We calculate the band gap of 11 crystals that contain silicon one by one with optB86b-vdW in VASP until one reaches 3.64 eV within 0.20 eV. For the structures, we rely on a prior relaxation with PBE. We start from the known mean atomic mass of the candidates, listed below.

```
candidate         mean atomic mass (u)
NbWSi4 (Amm2)                    64.85
Nb2SiC (R-3m)                    56.48
InSi (I-4m2)                     71.45
TiSiO4 (P2_1)                    23.32
TiSi (I-4m2)                     37.98
Ni2PdPtSi4 (Pm)                  66.40
ZrSiO4 (P2_1)                    30.55
SiGeO4 (C2)                      27.45
ZrHfSi2O8 (Cmmm)                 37.82
Sc2SiGeO7 (Cm)                   27.51
HfSiO4 (Pmc2_1)                  45.10
```

Among crystals that contain silicon, a higher mean atomic mass mostly goes with a smaller band gap, according to earlier results. The search uses this to pick the next candidate. For the first candidate, ZrHfSi2O8, the calculation yields 1.64 eV. This is too low, so we turn to a crystal with a lower mean atomic mass: TiSiO4, with 23.32 u, which gives 3.58 eV. The value lies within the tolerance, so this is the crystal in question and no further candidates need checking.